To find the biaxial strain in the plane normal to [111] that gives MgTe (zinc blende) a pressure of -0.20 GPa (within 0.06 GPa), we ran a series of PBE calculations in the unnamed plane-wave code. For this question, the choice is limited to -2.5, -2.08, -1.67, -1.25, -0.83, -0.42, +0.42, +0.83, +1.67 and +2.5 %, since those are the only settings at which runs are possible.

Run 1 is at +2.5 % and yields -0.98 GPa. The current value is too low, and stretching a crystal lowers the pressure in it. This points to -0.83 % as the next setting. The run gives 0.35 GPa. From a linear estimate through the last two points, the target should be reached at roughly +0.55 %. Running at the nearest setting, +0.42 %, gives -0.18 GPa. This is acceptably close to the target of -0.20 GPa, so the search is complete.